The aim of this experiment is to find the share of S replaced by Se at which SnS (Pnma) has a volume per atom of 24.6 Å³, with a tolerance of 0.1 Å³. The runs use rev-vdW-DF2 in VASP 6.6.1. Calculations are available only at the following settings: 0, 37.5, 62.5, 87.5 and 100 %.

A first calculation at 87.5 % returns 27.0 Å³. The value is too high so far. To learn how it responds, the next run is at 100 %, giving 27.2 Å³. After a step in the wrong direction, the search reverses, and the next run at 37.5 % returns 25.7 Å³. The direction was right and the step too short, so 0 % is tried next and yields 24.6 Å³. This value satisfies the tolerance, so the protocol stops at this point.